## Locating the biaxial strain in its plane that gives CdCl2 (single layer) a chosen band gap

The aim is to find the biaxial strain in its plane at which the band gap of CdCl2 (single layer) reaches 4.79 eV, to within 0.01 eV. Calculations with LAK in VASP 6.6.1 are used for this. No settings other than -0.8, 0, +0.8 and +1.6 % are available for calculation.

At 0 %, the first result is 4.76 eV. This is too low, and one run does not show which way to move, so a second run is made at +0.8 %. It gives 4.72 eV. A linear estimate from the last two runs puts the target near −0.60 %. The closest setting available, −0.8 %, gives 4.79 eV. That is close enough to 4.79 eV, and the search finishes here.